The aim is to find the biaxial strain in the (0001) plane at which AlGaAsN (P3m1) has a density of states near the Fermi level of 0.19 states/eV per atom to within 0.01 states/eV per atom, using PBEsol in VASP. Calculations can only be run at the following settings: -3, -2, -1 and 0 %.

At 0 % the result is 0.10 states/eV per atom. The opening run used the end setting and fell short. Only one side of the range is left to try, so the next run uses -2 %, giving 0.15 states/eV per atom.

Linearly, the target should lie near -3.6 %. The closest setting available is -3 %, and it gives 0.20 states/eV per atom. That falls within the tolerance, which ends the search after three runs.

Every run mentioned above appears in the table that follows, listed in order of calculation.

```json
[
  {"strain (%)": 0, "DOS within 0.2 eV of the Fermi level (states/eV per atom)": 0.10},
  {"strain (%)": -2, "DOS within 0.2 eV of the Fermi level (states/eV per atom)": 0.15},
  {"strain (%)": -3, "DOS within 0.2 eV of the Fermi level (states/eV per atom)": 0.20}
]
```